**Selection among films with (001) faces by electron affinity**

Among 9 films with (001) faces, one with an electron affinity of 4.324 eV, within 0.200 eV, is sought. Calculations use PBEsol in VASP, one candidate per run. Band gap for each candidate, from earlier calculations:

```
candidate,crystal structure,film,band gap (eV)
NbNO(001),P2_1/c,7.6 Å,1.633
SnO2(001),Pbcn,7.9 Å,0.673
BiPO4(001),Cmcm,3.6 Å,3.084
GeSnO4(001),P2_1/c,7.4 Å,0.916
NaTaO3(001),Pnma,10.9 Å,2.921
K2MgH2F2(001),I4/mmm,13.3 Å,3.559
AlN(001),rock salt,10.1 Å,3.413
Hf3TiO8(001),Immm,10.1 Å,1.520
MnF2(001),rutile,6.6 Å,1.585
```

Among films with (001) faces, band gap and electron affinity mostly move in opposite directions in earlier results: a larger band gap goes with a smaller electron affinity. The search uses this. Candidate 1: AlN(001). Result: 1.435 eV. Since the value falls short of the target, NbNO(001) is chosen next for its smaller band gap of 1.633 eV. Result: 5.250 eV. Since the value exceeds the target, NaTaO3(001) is chosen next for its larger band gap of 2.921 eV. Result: 3.432 eV. After three runs, the search ends with no crystal found. On the evidence and the guiding rule, the required band gap lies between 1.633 eV and 2.921 eV, and no remaining candidate has a band gap in that range. The nearest value obtained was that of NaTaO3(001), 3.432 eV.